Setting the strain normal to the plane of HfCoW (Fmmm) by biaxial strain in the (100) plane

Target: a strain normal to the plane of -0.7 % for HfCoW (Fmmm), within 0.1 %. Setting: biaxial strain in the (100) plane. Method: PBEsol in GPAW 26.7.0. Runs can be done only at -1.5, -0.75, +0.75 and +1.5 %, and at no other settings.

The first run, at -0.75 %, gives 0.7 %.

So far the result is too high, and a crystal that is stretched in a plane usually gets thinner across it. That points to +0.75 %, and the run there gives -0.7 %.

This is close enough to -0.7 %, and the search ends.